We search among 10 crystals that contain zinc for one whose band gap equals 4.10 eV to within 0.10 eV. Each candidate is calculated in turn, using HSE06@PBE in GPAW. It should be kept in mind that the geometries come from a prior relaxation with LDA. We already have the mean atomic mass for all candidates, and it is listed below.

<table>
<tr><th>candidate</th><th>mean atomic mass (u)</th></tr>
<tr><td>Zn5CdO6 (Cm)</td><td>44.61</td></tr>
<tr><td>Li3Zn2SbO6 (C2/m)</td><td>30.78</td></tr>
<tr><td>MgZn2Se3 (P3m1)</td><td>65.33</td></tr>
<tr><td>ZnAlBiS4 (I-4)</td><td>61.37</td></tr>
<tr><td>Zn2SiGeN4 (P2_1)</td><td>35.94</td></tr>
<tr><td>ZnAlGaS4 (I-4)</td><td>41.48</td></tr>
<tr><td>ZnSiN2 (R3m)</td><td>30.37</td></tr>
<tr><td>MgZnF4 (Cmmm)</td><td>27.61</td></tr>
<tr><td>Sr2ZnMoO6 (Fm-3m)</td><td>43.26</td></tr>
<tr><td>MgZn5Se6 (P3m1)</td><td>68.75</td></tr>
</table>

The choice of candidates is guided by what earlier results show for crystals that contain zinc, namely that those with a higher mean atomic mass mostly have a smaller band gap.

We start with Li3Zn2SbO6, for which the calculation gives 4.69 eV.

That result is too high, so a crystal with a higher mean atomic mass comes next: ZnAlGaS4, whose mean atomic mass is 41.48 u. It gives 4.05 eV.

This is within the tolerance around the target of 4.10 eV, so the crystal sought has been found.